# Searching crystals of space group C2/m for a target maximum zone-centre phonon frequency without LO shift

The task is to find, among 11 crystals of space group C2/m, a crystal whose maximum zone-centre phonon frequency without LO shift is 309.43 cm⁻¹ within 20.00 cm⁻¹. Each candidate is calculated in turn with PET-OMAD-S, using UPET. The mean nearest-neighbour distance of every candidate is already known from earlier calculations. The table lists these values.

| candidate | mean nearest-neighbour distance (Å) |
|---|---|
| Tl2BiSbS4 | 2.8575 |
| GeSn4PbSe6 | 2.9027 |
| Hf2Nb5N7 | 2.1804 |
| Pb6Te3Se2S | 3.0527 |
| ZrPtSn2S8 | 2.4605 |
| ZrTi6N7 | 2.0873 |
| La4AlAgSn2 | 3.0466 |
| Sc5GaN6 | 2.1963 |
| Zr2Hf3N5 | 2.2371 |
| Sc4InN5 | 2.2052 |
| Ta5NbRu6 | 2.6874 |

For crystals of space group C2/m, earlier results link mean nearest-neighbour distance and maximum zone-centre phonon frequency without LO shift: where the mean nearest-neighbour distance is larger, the maximum zone-centre phonon frequency without LO shift is mostly lower. This trend guides the choice.

The calculation for Sc4InN5, the first candidate, gives 595.51 cm⁻¹. Above the target: the next choice is Ta5NbRu6, with a larger mean nearest-neighbour distance of 2.6874 Å, giving 208.14 cm⁻¹. Joining the last two results by a straight line gives a mean nearest-neighbour distance of about 2.5613 Å. Among those left, ZrPtSn2S8, at 2.4605 Å, is nearest. Its result is 322.49 cm⁻¹. With 322.49 cm⁻¹, ZrPtSn2S8 meets the target after three runs.